# Dependence of the band gap of Al5BPN5 (P3m1) on strain along [0001] under uniaxial stress

The strain along [0001] under uniaxial stress at which the band gap of Al5BPN5 (P3m1) reaches 2.263 eV, within 0.020 eV, is determined from HSE06@PBE calculations performed with GPAW. The crystal structures were not relaxed in these calculations but taken from a prior relaxation with LDA. Only the settings 0, +0.8, +1.6 and +2.4 % were accessible to the calculations.

A value of 2.362 eV results from the initial calculation at 0 %. The value from the first run at an extreme setting was found to be too high, which left settings on one side only. +1.6 % was taken next and gave 2.158 eV.

From a straight line through the two most recent results, the target is expected at about +0.78 %. At +0.8 %, the nearest available setting, 2.258 eV is obtained. This result is within the tolerance, so the search was concluded.